We sought the pressure at which the lattice parameter a of WTeO6 (P4/mmm) reached 3.75 Å to within 0.01 Å, using r2SCAN calculations in the unnamed code. The available runs covered 0, 5, 10 and 15 GPa and no other settings.

The search began at 15 GPa, with a result of 3.71 Å. The value was too low. Since pressure usually shortens the lattice parameters, the next run used 5 GPa, which gave 3.75 Å. This was within the tolerance, and the search ended after two runs.